**Searching crystals of space group C2/c that contain oxygen for a given band gap**

Candidates: 10 crystals of space group C2/c that contain oxygen. Target band gap: 4.288 eV, within 0.200 eV. Method: r2SCAN in VASP, one candidate at a time. Each candidate has a mean nearest-neighbour distance from earlier calculations. These are listed below.

```
candidate  mean nearest-neighbour distance (Å)
MgSi2SnO6                                 1.73
NaMgAlO3                                  1.88
VAg3O4                                    1.92
Nb2O2F3                                   2.01
GeO2                                      1.73
NaMgGaO3                                  1.93
NbVO4                                     1.94
MgZnGe2O6                                 1.80
NaMgBO3                                   1.68
LaNbO4                                    1.97
```

Among crystals of space group C2/c that contain oxygen, a larger mean nearest-neighbour distance mostly goes with a smaller band gap. Earlier results show this. The choice of candidate follows it.

The opening candidate, MgZnGe2O6, yields 3.095 eV. That is too low. The next candidate has a smaller mean nearest-neighbour distance: GeO2, at 1.73 Å. It gives 4.247 eV. This is the crystal sought. The search ends.